Goal: find the share of Cs replaced by Rb at which Cs2BrCl (P4/mmm) has a density of 3.225 g/cm³ within 0.020 g/cm³, using PBE+D3 calculations in CP2K 2026.2. Runs are possible only at 0, 25, 50, 75 and 100 %.

A first calculation at 25 % returns 3.152 g/cm³.

Since the value is too low and a single run cannot tell the direction, 0 % is tried next, giving 3.227 g/cm³.

The target of 3.225 g/cm³ is met within the tolerance, and the search is complete after two runs.